**Finding the strain along [100] under uniaxial stress that gives KLaSn2O6 (P4/mmm) the wanted mean nearest-neighbour distance**

For KLaSn2O6 (P4/mmm), the strain along [100] under uniaxial stress is varied until the mean nearest-neighbour distance is 2.2096 Å within 0.0009 Å. Each run is a vdW-DF-cx calculation in SIESTA 5.4.2. Calculations are available at -2.4, -1.2, 0, +1.2 and +2.4 % and at no other settings.

The first run, at -2.4 %, gives 2.1990 Å. Current result too low, and stretching a crystal usually moves its atoms apart, so the search moves to 0 %. Result: 2.2100 Å.

That meets the target of 2.2096 Å: 0 % gives 2.2100 Å. Between the runs, exactly 2.2096 Å corresponds to about -0.09 %.